For Lu2CdSe4 (spinel), we look for the biaxial strain in the (110) plane that brings the density to 6.853 g/cm³, allowing a deviation of 0.005 g/cm³, and we do so by running PBEsol calculations in VASP. The calculations, however, can be carried out only at 0, +0.5, +1 and +1.5 %, so any answer has to come from among these settings.

The first run, at 0 %, gives 6.888 g/cm³. To correct a value that is too high, we use the fact that stretching a crystal usually lowers its density. It points to +1 % as the next setting, for which we find 6.820 g/cm³. A linear estimate from the last two runs places the target near +0.51 %. The nearest setting we can use is +0.5 %, and there the calculation gives 6.854 g/cm³. That falls within the tolerance, so no further runs are needed, and the search is complete after three runs.